**The maximum instantaneous d-shell moment of crystals of space group Immm: finding a suitable crystal**

In this exercise, the maximum instantaneous d-shell moment of 9 crystals of space group Immm is calculated candidate by candidate with PBEsol+DMFT in w2dynamics, until one is found at 1.880 μB within 0.080 μB. Before these calculations, the structures were relaxed with a different method, r2SCAN. DMFT describes the paramagnet at 600 K.

The table below lists the maximum lasting d-shell moment of the candidates, as obtained in earlier calculations.

| candidate | max. lasting moment of a d shell (μB) |
|---|---|
| Rh2Ru | 0.155 |
| MoPb3O8 | 0.101 |
| Al2InFe3Co6 | 2.590 |
| Ga2Co3Ge2 | 0.210 |
| TiV3S8 | 0.538 |
| Ca2CuO3 | 0.750 |
| Sr2PdO3 | 0.024 |
| V3GeS8 | 1.091 |
| AlIn2Fe3Co6 | 2.637 |

Since earlier results for crystals of space group Immm show that a larger maximum lasting d-shell moment mostly accompanies a larger maximum instantaneous d-shell moment, we let the maximum lasting d-shell moment guide the choice.

We begin with MoPb3O8, for which the calculation gives 1.570 μB. The value lies below the target, which points to a crystal with a larger maximum lasting d-shell moment. For TiV3S8, with 0.538 μB, the result is 1.871 μB. The result matches the target of 1.880 μB within the tolerance, so this is the crystal we were looking for.